MgZnNi (Imma): the pressure required for a given lattice parameter b

It was to be found at which pressure the lattice parameter b of MgZnNi (Imma) comes to 5.0237 Å, within 0.0080 Å. For this, calculations were run with PBEsol in VASP. Calculations are restricted to the settings 0, 3, 6, 9 and 12 GPa, and no others can be run.

A first run was made at 12 GPa and gave 4.9109 Å. The run so far gave a value that is too low, and pressure usually shortens the lattice parameters. This points towards 9 GPa, which was run next and gave 4.9443 Å. The last two runs, joined by a straight line, reach the target at about 1.9 GPa. The run at 3 GPa, the nearest available setting, gave 5.0212 Å. The target of 5.0237 Å is met within the tolerance, so no further runs were needed.